**Strain along [100] under uniaxial stress as a control parameter for the transverse strain of SiO2 (C222_1)**

This section determines which strain along [100] under uniaxial stress brings the transverse strain of SiO2 (C222_1) to -0.13 % within 0.02 %, using PBE in Quantum ESPRESSO. Calculations are available only at -1, -0.5, +0.5 and +1 %.

At +0.5 %, the starting point, the value is 0.07 %.

A value above the target after one run leaves the direction open, so the next run is placed at +1 %. The result is 0.19 %.

A straight line through the last two runs reaches the target at about -0.33 %. The nearest available setting is -0.5 %, which gives -0.06 %.

From a linear estimate through the last two points, the target lies at about -0.92 %. The next run therefore uses -1 % and gives -0.12 %.

This satisfies the tolerance around the target -0.13 %, and the search concludes after four runs.